### Tuning the band gap of WMoSe2S2 (P-6m2) by biaxial strain in the (0001) plane

The question is which biaxial strain in the (0001) plane gives WMoSe2S2 (P-6m2) a band gap of 1.182 eV, allowing a deviation of 0.030 eV. I answer it with PySCF 2.15.1, at the B3PW91 level. The structures used here had been relaxed beforehand with PBE+D3(BJ), not with the method of the calculations themselves. For this question I am restricted to runs at 0, +1, +2 and +3 %.

I start at 0 % and obtain 1.400 eV. I began at an extreme setting, and the value came out too high. That leaves the settings on a single side, and of these I take +1 % next. The result is 1.183 eV. The result falls inside the tolerance, and I stop the search at this point.